**Finding the pressure that gives CaO (rock salt) a chosen Young's modulus**

For CaO (rock salt), we search for the pressure that gives a Young's modulus of 245.7 GPa within 3.0 GPa. The calculations use LDA in VASP. Only the settings 0, 4, 8, 12 and 16 GPa are open to calculation.

The first run, at 12 GPa, gives 261.1 GPa. To find the direction from a value that is too high, we add a run at 8 GPa, which yields 247.7 GPa. The result meets the target within the tolerance, and the search stops after two runs.